We want to know at which biaxial strain in the (001) plane the strain normal to the plane of Mg2C3 (Pnnm) reaches 0.800 %, within 0.200 %. We answer this with HSE06 calculations in VASP. Runs are available at -2, -1, +1 and +2 % and at no other settings.

We begin at +2 % and obtain −1.439 %. The value obtained so far is too low. Since a crystal that is stretched in a plane usually gets thinner across it, the next run uses −1 %, which gives 0.852 %. The result is close enough to the target of 0.800 %, and no further runs are needed.